### The substitution energy of aluminium-doped crystals that contain nitrogen: finding a match to a target

The task: find which of 13 aluminium-doped crystals that contain nitrogen reaches a substitution energy of 2.173 eV, within 0.200 eV, calculating one candidate at a time with PET-OMat-S in UPET.

For each candidate, the change in volume per atom is known from earlier calculations:

| candidate | crystal structure | defect | change in volume (%) |
|---|---|---|---|
| Si2GeN4 | Pm | Al-doped, cell of 42 atoms | 1.0 |
| Hf3N4 | Fd-3m | Al-doped, cell of 28 atoms | -1.5 |
| YSc2In2N5 | R-3m | Al-doped, cell of 30 atoms | -2.3 |
| CdCN2 | R-3m | Al-doped, cell of 64 atoms | 1.8 |
| SiGe3Sn2N8 | Pm | Al-doped, cell of 28 atoms | -2.3 |
| Ga2In3N5 | Cm | Al-doped, cell of 30 atoms | -2.8 |
| Hf3Ge3N8 | P-6 | Al-doped, cell of 28 atoms | 0.1 |
| HfGe5N8 | I-4 | Al-doped, cell of 28 atoms | -0.1 |
| YSc2Ga2N5 | R-3m | Al-doped, cell of 30 atoms | -0.8 |
| Zr3Ge3N8 | C2 | Al-doped, cell of 28 atoms | 0.0 |
| SiGe5N8 | R-3m | Al-doped, cell of 28 atoms | 0.3 |
| YScInN3 | Imm2 | Al-doped, cell of 30 atoms | -1.5 |
| Mg2SiSnN4 | I-4 | Al-doped, cell of 32 atoms | -1.9 |

Among aluminium-doped crystals that contain nitrogen, a larger change in volume per atom mostly goes with a higher substitution energy, according to earlier results. The search uses this.

The search starts with Al-doped YScInN3: -1.987 eV. Too low. Moving to a larger change in volume per atom, the next candidate is Al-doped CdCN2 (1.8 %), which yields 2.225 eV. Being close enough to 2.173 eV, this crystal ends the search.